The question here is which of 8 crystals of space group F-43m has a formation energy of -0.610 eV/atom, to within 0.100 eV/atom. I calculated the formation energy of the candidates one after another with r2SCAN, using the unnamed plane-wave code.

The table below gives the known mean atomic mass of every candidate.

```
candidate,mean atomic mass (u)
MgZrTlAg,106.94
In2NiAg,99.05
TiAlCuIr,82.65
SrZrSnPbO6,60.07
CsLiMoO4,42.83
Li2CdPt,80.34
MgTiTlAg,96.11
BaSrHfSnO6,61.81
```

Within crystals of space group F-43m, earlier calculations show that the formation energy mostly rises together with the mean atomic mass, such that a higher mean atomic mass means a higher formation energy. The search followed this trend.

My first calculation was for In2NiAg, giving 0.205 eV/atom. That is too high. Moving to a lower mean atomic mass, I calculated Li2CdPt, whose mean atomic mass is 80.34 u, and found -0.485 eV/atom. With the result too high, I selected BaSrHfSnO6, which has a lower mean atomic mass of 61.81 u. It yielded -3.061 eV/atom. The search did not yield a crystal with the target value of -0.610 eV/atom. From the trend in my results and the rule I followed, the mean atomic mass of such a crystal should lie between 61.81 u and 80.34 u, but no candidate that I have not yet computed falls there. The closest was Li2CdPt, with -0.485 eV/atom.